## Picking from crystals of space group R3m a crystal with the right density of states near the Fermi level

Among 11 crystals of space group R3m, the aim was to find one whose density of states near the Fermi level is 0.12 states/eV per atom, give or take 0.01 states/eV per atom. Each candidate was calculated in turn with r2SCAN+SOC, using the unnamed code. Bear in mind that the structures were relaxed with a different method, PBEsol, before these runs. Here are the candidates with their mean atomic mass, which we already know:

| candidate | mean atomic mass (u) |
|---|---|
| Si2GeC | 35.20 |
| GaBiSbAs | 118.85 |
| HfTiCN | 63.09 |
| AlBiSbAs | 108.16 |
| InBiSbAs | 130.12 |
| HgGeSb2 | 129.19 |
| ZnSiSb2 | 84.25 |
| Ga3Sb2N5 | 52.27 |
| Si7Pb | 50.47 |
| Li4Ag2PbBi | 82.46 |
| Li4InAg2Bi | 70.91 |

Among crystals of space group R3m, a higher mean atomic mass usually goes with a higher density of states near the Fermi level, at least in earlier results. That steered which candidates I picked.

1. I started with HgGeSb2, which came out at 0.27 states/eV per atom.
2. With the result too high, I turned to ZnSiSb2, which has a lower mean atomic mass (84.25 u), and obtained 0.16 states/eV per atom.
3. Fitting a straight line to the last two results gives a mean atomic mass of 67.91 u or so for the target. Among the rest, Li4InAg2Bi is closest at 70.91 u, and its value came to 0.24 states/eV per atom.
4. With Li4InAg2Bi the search went backwards, despite the rule of thumb, so the mean atomic mass evidently isn't everything. Being above the target, this pointed towards a lower mean atomic mass, so I took Si7Pb next, with a mean atomic mass of 50.47 u, and got 0.12 states/eV per atom.

This crystal fits the target, so no further candidates needed checking.